Out of 13 crystals that contain sulfur, we want one whose formation energy comes to -0.6523 eV/atom, with a tolerance of 0.0500 eV/atom. The formation energy is computed with vdW-DF-C09 in SIESTA, one candidate after another. We start from the volume per atom of each candidate, which earlier calculations provide. The table shows the values.

```
candidate  structure  volume per atom (Å³)
ZnAg2SnS4      I-42m                 22.82
Ti2Se3S        P-3m1                 20.25
PSeS            C2/m                 21.04
Mo2TeSe2S       P3m1                 20.75
ZrHfSO3         Pmm2                 14.61
VWTe2SeS        P3m1                 21.53
InSbTe2S          Cm                 28.36
Al4Te2SeS       P3m1                 27.06
ScGe2SbS5       P3m1                 21.12
Cd2SeS            Cm                 26.75
Bi4SeS5           Pm                 26.21
Ga4Te2SeS       P3m1                 26.84
In4Te2SeS       P3m1                 31.57
```

The choice is guided by what earlier results show for crystals that contain sulfur: where the volume per atom is larger, the formation energy is mostly higher as well.

First we calculate InSbTe2S and get -0.0641 eV/atom. That is too high, so we move to a crystal with a smaller volume per atom: Bi4SeS5, at 26.21 Å³. It gives -0.5207 eV/atom. Too high. We pick ZnAg2SnS4, whose volume per atom is smaller at 22.82 Å³, and obtain -0.4566 eV/atom. The result for ZnAg2SnS4 breaks the rule of thumb, a reminder that the volume per atom is not the only factor. The search continues. Since the result is too high, the next candidate should have a smaller volume per atom. We take VWTe2SeS (21.53 Å³) and get -0.4793 eV/atom. We are above the target. The next crystal, Mo2TeSe2S, has a smaller volume per atom (20.75 Å³) and gives -0.6330 eV/atom. That matches the target within the tolerance, and the search ends with this crystal.